Adjusting number of layers to reach a target band gap in BN (R3m)

For BN (R3m), the number of layers is varied until the band gap comes to 5.26 eV within 0.03 eV, with each run calculated by r2SCAN in VASP. These results rest on structures relaxed earlier with rev-vdW-DF2. The available settings are 1, 2, 3 and 4 layers, and runs at settings in between are not possible.

A first run at 4 layers comes out at 4.66 eV. Too low at the extreme setting means the remaining settings are all on one side. The next run uses 2 layers and returns 5.07 eV. Since the value moved the right way but fell short, 1 layer is tried next, with a result of 5.25 eV. That is close enough to 5.26 eV, and the search stops after three runs.